Calculations with HSEsol in VASP are used, one candidate at a time, to find which of 11 crystals of three elements reaches a minimum direct gap of 4.23 eV, allowing 0.10 eV. Before these calculations, each structure was relaxed with r2SCAN+D3(BJ). Already known for all of them, the mean atomic mass is shown in the following table.

| candidate | structure | mean atomic mass (u) |
|---|---|---|
| AlB3P4 | Pmm2 | 22.91 |
| HfPtS4 | P2/m | 83.64 |
| Sb2TeSe2 | C2/m | 105.81 |
| Hg2SO4 | P2/c | 71.03 |
| BiSb5Te9 | Cm | 131.08 |
| Cu2SO4 | P2/c | 31.88 |
| Sn3Se4S2 | P3m1 | 81.79 |
| AlB3N4 | Pmm2 | 14.43 |
| ZnSnN2 | P2_1/c | 53.03 |
| W4Te3Se5 | Cm | 126.08 |
| NbBiC2 | P6_3mc | 81.48 |

Earlier results for crystals of three elements point to a tendency for the minimum direct gap to be smaller when the mean atomic mass is higher, and the search makes use of this. The search opens with BiSb5Te9, for which the result is 0.38 eV. The value is too low, which points to a lower mean atomic mass. The next choice, AlB3N4 at 14.43 u, yields 4.24 eV. This result lies within the tolerance, and the crystal is the one sought.